### Density of TlBiS2 (R-3m) as a function of biaxial strain in the (0001) plane

The task is to find the biaxial strain in the (0001) plane at which TlBiS2 (R-3m) has a density of 7.10 g/cm³, within 0.01 g/cm³. The runs use PBE in CP2K 2026.2. Runs can be made only at -0.75, 0, +0.75 and +1.5 %. Settings in between cannot be run.

A first calculation at +1.5 % yields 6.94 g/cm³. Because stretching a crystal usually lowers its density and the current value is too low, the next setting to try is +0.75 %. This yields 7.00 g/cm³. The last two runs define a straight line. It hits the target near −0.50 %. The run at −0.75 %, the nearest setting, gives 7.11 g/cm³. The tolerance is met. The search stops here.